This part of the data set asks at which strain along [0001] under uniaxial stress the volume per atom of FeNi5 (P-3m1) reaches 11.13 Å³, within 0.02 Å³. The answer comes from calculations with EAM in LAMMPS. Calculations exist at -2.4, -1.2, 0, +1.2 and +2.4 %. Settings in between were not run.

The search starts at 0 %, where the result is 11.00 Å³. Because stretching a crystal usually gives it more volume, a value that is too low tells us which side to search next. The next setting is +1.2 %, with a result of 11.08 Å³. Drawing a straight line through the last two results puts the target near +2.0 %. The closest setting that can be used is +2.4 %, and it gives 11.16 Å³. No available setting gives a result close enough to 11.13 Å³. The target lies between the results of two neighbouring settings, +1.2 % and +2.4 %, and neither is within the tolerance. +2.4 % comes closest, with 11.16 Å³. On a straight line between the two results, the target falls at about +2.0 %.